Target: a density of states near the Fermi level of 0.452 states/eV per atom for Zn4GaNi5 (P4/m), within 0.004 states/eV per atom. Calculations with r2SCAN in the unnamed code search over strain along [001] under uniaxial stress. Available settings for runs: -3.6, -2.4, -1.2 and 0 %, and none in between.

Run one: 0 %, with 0.491 states/eV per atom. The first run used the extreme setting and gave a value that is too high, so only settings on one side remain. The next is -1.2 %, which gives 0.454 states/eV per atom. That is close enough to 0.452 states/eV per atom, within tolerance, so no further run is made.